We want to know at which pressure the lattice parameter b of WSnSe4 (P2/m) reaches 3.5790 Å, within 0.0040 Å. We answer this with rev-vdW-DF2 calculations in CP2K 2026.2. Runs are available at 0, 1, 2 and 4 GPa and at no other settings.

Starting at 1 GPa, we get a result of 3.6009 Å. The value obtained so far is too high. Since pressure usually shortens the lattice parameters, the next run uses 2 GPa, which gives 3.5811 Å. With this result inside the tolerance, we stop after two runs.